Here we search 10 crystals that contain magnesium for one with a band gap of 1.04 eV, with a tolerance of 0.10 eV. Each step is a PBE calculation in Quantum ESPRESSO for a single candidate.

The table below lists the formation energy of each candidate, taken from earlier calculations.

\begin{tabular}{lrr}
\hline
candidate & structure & formation energy (eV/atom) \\
\hline
SrMgFeH6 & F-43m & -0.350 \\
MgPd3 & Cu3Au type & -0.473 \\
MgSiAs2 & R-3m & -0.116 \\
MgBiSbSe4 & C2/m & -0.585 \\
MgSnSb2 & R3m & -0.102 \\
Mg7ZnS8 & P3m1 & -1.355 \\
Na2MgC2O6 & R-3 & -1.902 \\
CaMgTeSe & R3m & -1.400 \\
Mg4CdS5 & R3m & -1.269 \\
LaMg2TaO6 & C2/m & -2.831 \\
\hline
\end{tabular}

Earlier results tell us something helpful about crystals that contain magnesium: those with a higher formation energy mostly have a smaller band gap. We let this guide the search.

To begin, we take MgSiAs2, which gives 0.00 eV.

To bring the value up toward the target, we try MgBiSbSe4, with a lower formation energy of -0.585 eV/atom. The result is 1.02 eV.

This lies within the tolerance, so the search ends with this crystal.